## Finding the pressure at which ZnCdSn2O4 (Imm2) reaches a target volume per atom

The volume per atom of ZnCdSn2O4 (Imm2) depends on the pressure. Using r2SCAN+D3(BJ) in VASP 6.6.1, we search for the setting that brings it to 15.318 Å³, within 0.100 Å³. Calculations can be carried out only at the following settings: 0, 1.5, 3 and 6 GPa.

We begin at 6 GPa and obtain 14.509 Å³. It is known that pressure lowers the volume per atom. With the present value too low, the search therefore continues with 3 GPa, and the result is 15.253 Å³. The result falls within the tolerance, and the search stops after two runs.